Here are 12 crystals of space group Pm. We want one whose effective electron mass comes to 0.177 mₑ, within 0.010 mₑ. Candidates are calculated one after another with rSCAN in VASP 6.6.1. The geometries used here were relaxed in advance with r2SCAN.

For each candidate, the band gap comes from earlier calculations. They are listed below.

| candidate | band gap (eV) |
|---|---|
| Mg3Zn2Cd3S8 | 2.4 |
| Si2GeSnO8 | 3.1 |
| In8As5P3 | 0.3 |
| Zn5HgSe6 | 1.1 |
| HfWO5 | 1.8 |
| Mg3Zn2Cd3Se8 | 1.7 |
| Al2Ga2SbAs3 | 1.0 |
| Al2Ga2SbP3 | 0.8 |
| Zn5HgS6 | 1.8 |
| Si2SnPbO8 | 1.3 |
| Mg3Zn2Cd3Te8 | 1.6 |
| Zn5HgTe6 | 1.2 |

The choice of candidates draws on a trend seen in crystals of space group Pm. There, a larger band gap mostly goes with a larger effective electron mass.

1. First up is Mg3Zn2Cd3Se8, with a result of 0.145 mₑ.
2. That is too low, so the next candidate should have a larger band gap. The choice is Zn5HgS6, whose band gap is 1.8 eV. It gives 0.178 mₑ.

That makes this crystal the answer. It took two runs to find it.